We want to find which of 16 crystals of space group P4/mmm has a mean nearest-neighbour distance of 1.7637 Å, within 0.0400 Å. We calculate the mean nearest-neighbour distance for one candidate at a time with SevenNet-0 in SevenNet. The table below lists the known mean atomic mass of each candidate.

| candidate | mean atomic mass (u) |
|---|---|
| NbRu | 97.0 |
| K2NbSbO6 | 38.9 |
| TiAlBi2O6 | 58.9 |
| AlAuPd6 | 107.8 |
| Al4Ni3Rh | 48.4 |
| InCu | 89.2 |
| Ti4AlRu5 | 72.4 |
| Sr2CoNiO5 | 41.4 |
| GaH2F | 22.7 |
| TiCrC2 | 31.0 |
| WTeO6 | 50.9 |
| Sn2Pb2TeSe3 | 127.0 |
| HfWO4 | 71.1 |
| Sr2NbInO6 | 47.9 |
| La2AlCoO6 | 46.0 |
| Ba2TaBiO6 | 76.1 |

Earlier results show a trend for crystals of space group P4/mmm. When their mean atomic mass is higher, their mean nearest-neighbour distance is mostly larger as well, so I let this guide the choice.

The search opens with Al4Ni3Rh, which gives 2.5172 Å. To bring the result down, we look for a crystal with a lower mean atomic mass. GaH2F, at 22.7 u, gives 1.7693 Å. The result falls within the tolerance, so this is the crystal the search is after.